How the share of N replaced by C can be chosen to give Ta5NbN3 (Cm) a required mean nearest-neighbour distance

The task is to find the share of N replaced by C at which Ta5NbN3 (Cm) has a mean nearest-neighbour distance of 2.1738 Å, allowing a deviation of 0.0010 Å. To do so, we perform calculations with MACE-MPA-0 in MACE. In the present case, a calculation can be run at 0, 33.3, 66.7 and 100 % only.

Our starting point is 33.3 %, which gives 2.1683 Å. Because the value is too low and one run gives no sense of direction, we make a second run, at 0 %. This gives 2.1585 Å. If we draw a straight line through the last two runs, it meets the target at roughly 52 %. We therefore take the nearest available setting, 66.7 %, and obtain 2.1742 Å. Since this value is close enough to the target of 2.1738 Å, the search is complete. It took three runs.